## Picking one of the indium-doped crystals to match a change in volume per atom

The aim is to find, among 11 indium-doped crystals, one with a change in volume per atom of -1.02 % (tolerance 0.10 %). Each candidate is calculated in turn with PBE in VASP 6.6.1. The table lists the distance to the site's neighbours for each candidate, from previous calculations.

| candidate | crystal structure | defect | mean distance to neighbours (Å) |
|---|---|---|---|
| SnS2 | Fd-3m | In-doped, cell of 24 atoms | 2.6557 |
| Ba2TiSnO6 | Fm-3m | In-doped, cell of 40 atoms | 2.1792 |
| SrNb2PbO6 | P4/mmm | In-doped, cell of 40 atoms | 2.9545 |
| HfNbSi2O8 | I-4m2 | In-doped, cell of 36 atoms | 1.9645 |
| ZnCu | CsCl type | In-doped, cell of 32 atoms | 2.6741 |
| FeCo2Si | Heusler | In-doped, cell of 32 atoms | 2.5658 |
| ScTiN2 | Pmmn | In-doped, cell of 32 atoms | 2.2595 |
| NaAgSn | P6_3/mmc | In-doped, cell of 36 atoms | 3.1747 |
| GeSn2Te2Se | P3m1 | In-doped, cell of 24 atoms | 3.2099 |
| LuAl3O6 | R3 | In-doped, cell of 40 atoms | 2.2115 |
| TaSi3C4 | P3m1 | In-doped, cell of 32 atoms | 2.1611 |

The choice is guided by earlier results for indium-doped crystals, where a larger distance to the site's neighbours mostly came with a smaller change in volume per atom.

First candidate: In-doped ZnCu, with a change in volume per atom of 2.09 %.

Too high, so next a crystal with a larger distance to the site's neighbours: In-doped GeSn2Te2Se (3.2099 Å), which gives -0.97 %.

This crystal meets the target within the tolerance. Total: two runs.